At which pressure does InCuH2O2 (P-4m2) have a density of 5.371 g/cm³, within 0.030 g/cm³? To find out, we run PBE calculations in VASP 6.6.1 at several settings. Calculations are available only at 0, 2, 4, 6 and 8 GPa, so the answer has to be chosen from among these settings.

At 0 GPa, the first run gives a value of 5.191 g/cm³.

We know that pressure raises the density. With the value so far too low, this tells us to continue with 4 GPa, and that run yields 5.505 g/cm³.

Drawing a straight line through the last two results, we expect the target near 2.3 GPa. We therefore run at 2 GPa, the closest available setting, and obtain 5.357 g/cm³.

This is within the tolerance, so the search ends here after three runs.

The following table gathers the runs from the steps above, kept in the sequence in which they were made.

<table>
<tr><th>pressure (GPa)</th><th>density (g/cm³)</th></tr>
<tr><td>0</td><td>5.191</td></tr>
<tr><td>4</td><td>5.505</td></tr>
<tr><td>2</td><td>5.357</td></tr>
</table>